**Adjusting share of Ni replaced by Co to reach a chosen Young's modulus in NiSi2 (fluorite)**

Question: at which share of Ni replaced by Co does the Young's modulus of NiSi2 (fluorite) reach 129.0 GPa, within 2.0 GPa? Calculations with PET-OMat-S in UPET are used to find out. The available settings are 0, 25, 50, 75 and 100 %, and no others can be run.

Beginning with 100 %, the value comes out at 209.0 GPa.

Too high on the first run, which already used an extreme setting. The remaining choices all lie on one side. Trying 75 %: 159.5 GPa.

On a linear estimate the target lies at about 60 %. The closest setting that can be run is 50 %: 134.7 GPa.

Right direction, too short a step. The next run at 25 % gives 124.9 GPa.

Between 25 % and 50 % the result passes 129.0 GPa, yet both miss the tolerance. There is no setting in between. Best available: 25 %, giving 124.9 GPa. By a straight line between the two, the target would be reached at roughly 35 %.